Which of the crystals of three elements meets a band gap target

Target band gap 2.5 eV, tolerance 0.1 eV, among 13 crystals of three elements. Calculations one candidate at a time, mBJ in VASP 6.6.1. The structures used here were first relaxed with rev-vdW-DF2. Listed below, the mean atomic mass of every candidate, known beforehand.

| candidate | mean atomic mass (u) |
|---|---|
| GeSnS4 (P-3m1) | 53 |
| Pb8Se5S3 (Pm) | 134 |
| ZnGeO2 (Cmc2_1) | 43 |
| AlBN2 (Pm) | 16 |
| Zn3SeC (R32) | 57 |
| NiSnI6 (R3) | 117 |
| AlBN2 (Pmm2) | 16 |
| GeSn3O4 (C2/m) | 62 |
| GeSnO2 (P4/nmm) | 56 |
| CdSnO2 (P2_1/m) | 66 |
| AlBN2 (C2/m) | 16 |
| WMo3S8 (Imm2) | 61 |
| GePbO2 (Cm) | 78 |

For crystals of three elements, mean atomic mass and band gap have mostly moved in opposite directions in earlier results: a higher mean atomic mass, a smaller band gap. Candidates are picked accordingly.

Starting with CdSnO2, the band gap comes out as 1.2 eV.

A lower mean atomic mass should raise the result. Candidate AlBN2 (Pm) (16 u) gives 2.5 eV.

That matches the target within tolerance. The search ends with this crystal.